PBEsol calculations in VASP are run one candidate at a time to find which of 15 crystals that contain carbon has a density of 5.79 g/cm³, within 0.50 g/cm³.

For every candidate, the mean atomic mass is known in advance:

| candidate | structure | mean atomic mass (u) |
|---|---|---|
| Ti6CN5 | P2/m | 30.8 |
| Zr4MoC5 | R-3m | 52.1 |
| Si6GeC5 | Cm | 25.1 |
| VSi5SnC5 | Cm | 30.8 |
| Zr4Al2CO | P-3m1 | 55.9 |
| Nb2VCN2 | Amm2 | 46.1 |
| ZrHfW2C4 | C2/m | 85.7 |
| TaWCN | Pmm2 | 97.7 |
| Nb2CN | R-3m | 53.0 |
| Lu2C2O7 | C2/m | 44.2 |
| NbC | WC type | 52.5 |
| Ta2W2CN3 | Imm2 | 98.0 |
| Si7GeC8 | F-43m | 22.8 |
| CaH2CS3Cl | C2/m | 23.2 |
| La2C2SO | Cm | 58.3 |

In earlier results for crystals that contain carbon, crystals with a higher mean atomic mass mostly show a higher density, and the candidates are chosen accordingly. The first candidate is Nb2CN, with a density of 8.12 g/cm³. Lu2C2O7 follows, as its mean atomic mass of 44.2 u is lower and the last result was too high. The result is 7.20 g/cm³. Too high. Next comes Ti6CN5, whose mean atomic mass is lower at 30.8 u, and it gives 5.44 g/cm³. With the target of 5.79 g/cm³ met within the tolerance, this crystal is the one that was looked for.